Which of 16 crystals that contain silicon has a density of 3.645 g/cm³, within 0.100 g/cm³? I calculated the density for one candidate at a time, using PBE+D3 in SIESTA. For every candidate, the mean atomic mass is known in advance:

| candidate | mean atomic mass (u) |
|---|---|
| Cu2HgSiSe4 (I-4) | 84 |
| Si3N4 (Fd-3m) | 20 |
| ZnSiN2 (Pna2_1) | 30 |
| Cd4SiSnO8 (P2/m) | 52 |
| Al2Ga2SiO8 (C2/m) | 27 |
| Na2ZnSiO4 (C222_1) | 25 |
| Mg2SiO4 (spinel) | 20 |
| Si2SnS6 (C2) | 41 |
| Mg2SiGeN4 (Pc) | 26 |
| Si2As2O (Cmc2_1) | 44 |
| MgSiN2 (R3m) | 20 |
| SiGe5Sn2 (Aem2) | 79 |
| Mg2SiSnP4 (I-4) | 40 |
| Si2GeSnO8 (Immm) | 31 |
| LaAlSi (I4_1md) | 65 |
| Si2GeO6 (C222) | 25 |

In earlier results for crystals that contain silicon, the density was mostly higher where the mean atomic mass was higher. I took this as the guide for the search.

For SiGe5Sn2, the first candidate, the result is 4.926 g/cm³. Too high. I moved to a lower mean atomic mass with Cd4SiSnO8 (52 u), which gives 7.074 g/cm³. Against the rule of thumb, Cd4SiSnO8 moved the value away from the target. The mean atomic mass evidently does not decide alone. I continued from there. Since the value is too high, the next choice is Mg2SiO4, whose mean atomic mass is lower at 20 u. The result is 3.466 g/cm³. The result is below the target, so I took Na2ZnSiO4, with a higher mean atomic mass of 25 u. It gives 3.315 g/cm³. Contrary to expectation from mean atomic mass, the result for Na2ZnSiO4 lies further from the target. The search continues with another candidate. Since the value is too low, the next choice is Si2GeSnO8, whose mean atomic mass is higher at 31 u. The result is 5.393 g/cm³. The last two results give a linear estimate of about 26 u for the mean atomic mass. Among the remaining candidates, Mg2SiGeN4 is nearest at 26 u. It gives 3.714 g/cm³. That meets the target of 3.645 g/cm³, and the search stops after six runs.